Among 11 films with (11-20) faces that contain arsenic, one with an electron affinity of 4.098 eV (tolerance 0.040 eV) is sought. Each candidate is calculated in turn at the PBE level in GPAW. Values of band gap for each candidate, from earlier calculations, are listed below.

| candidate | crystal structure | film | band gap (eV) |
|---|---|---|---|
| Li2Zn2AsP(11-20) | R3m | 8.3 Å | 1.153 |
| CaCd2As2(11-20) | P-3m1 | 8.9 Å | 0.391 |
| GaAlAs2(11-20) | P3m1 | 10.1 Å | 1.359 |
| In2SbAs(11-20) | R3m | 4.5 Å | 1.249 |
| Ga3AlAs4(11-20) | P3m1 | 10.1 Å | 1.261 |
| Al3SbAsP(11-20) | P3m1 | 4.1 Å | 1.868 |
| In2AsP(11-20) | P3m1 | 6.4 Å | 1.172 |
| AlGaInAs3(11-20) | P3m1 | 10.4 Å | 0.911 |
| ZnSiAsP(11-20) | R3m | 3.9 Å | 0.491 |
| Al5B5As8P2(11-20) | – | 9 Å, P at the surface | 0.392 |
| AlGa2Sb2As(11-20) | P3m1 | 6.5 Å | 0.221 |

In earlier results for films with (11-20) faces that contain arsenic, band gap and electron affinity mostly change in opposite directions. Candidates are chosen accordingly. ZnSiAsP(11-20) is calculated first and gives 4.379 eV. The result exceeds the target. The next candidate has a larger band gap: AlGaInAs3(11-20) (0.911 eV), which gives 4.125 eV. The target is reached with AlGaInAs3(11-20) (4.125 eV), after two runs.